Which strain along [0001] under uniaxial stress gives In2O3 (R-3c) a minimum direct gap of 3.39 eV within 0.01 eV? Runs with PBE0@PBE in GPAW answer this. Before these calculations, all structures were relaxed with PBEsol. The available settings are limited to -3, -1.5, 0, +1.5 and +3 %.

First run at 0 % gives 3.41 eV. The value is too high, and the direction is not yet known. A second run at +3 % gives 3.30 eV. The target lies between the results at 0 % and +3 %, so next +1.5 %: 3.36 eV. The available settings cannot reach 3.39 eV within tolerance. It falls between the results for the neighbours 0 % and +1.5 %, of which 0 % is nearer at 3.41 eV. Linear interpolation suggests a setting of about +0.6 %.